## Search among crystals of the Cu3Au type for a target longitudinal speed of sound

Which of 12 crystals of the Cu3Au type has a longitudinal speed of sound of 5.627 km/s, within 0.100 km/s? I calculated the longitudinal speed of sound with MACE-MPA-0 in MACE, one candidate at a time.

Earlier calculations give the volume per atom of all candidates, as listed below.

```
candidate  volume per atom (Å³)
AuPt3                    16.121
LaGe3                    22.049
VPt3                     15.108
NbRh3                    14.955
La3Mg                    34.010
TaIr3                    15.115
LuIn3                    24.299
LaSn3                    27.652
LaPb3                    30.465
Fe3Au                    13.521
Ni3Pd                    12.126
MnCu3                    12.702
```

For crystals of the Cu3Au type, earlier results indicate that a larger volume per atom mostly goes with a smaller value of longitudinal speed of sound, and I chose the candidates with this in mind.

A first run for LaSn3 gives 3.319 km/s. Too low, so I looked for a smaller volume per atom and took MnCu3 (12.702 Å³). The result is 4.802 km/s. Since the result is too low, the next candidate has a smaller volume per atom. I chose Ni3Pd (12.126 Å³), which gives 5.676 km/s. This is the crystal sought, with a value that matches 5.627 km/s within the tolerance.